For Ti3NbC4 (Pmmm), the biaxial strain in the (001) plane was varied to bring the in-plane stress to 7.42 GPa, within 1.00 GPa. Each run was a PBEsol calculation in VASP. Calculations could be done only for the settings -2.4, -1.2, +1.2 and +2.4 %, and no values between or beyond these were available.

The first run, at −1.2 %, gave −7.63 GPa. At this point the value was too low. From physics, more stretching needs more tensile stress. Following this, +2.4 % was run next and gave 13.58 GPa.

The last two runs, joined by a straight line, pointed to about +1.4 %. Since the nearest available setting was +1.2 %, the run was made there. It gave 7.09 GPa. As this was close enough to 7.42 GPa, the search was finished.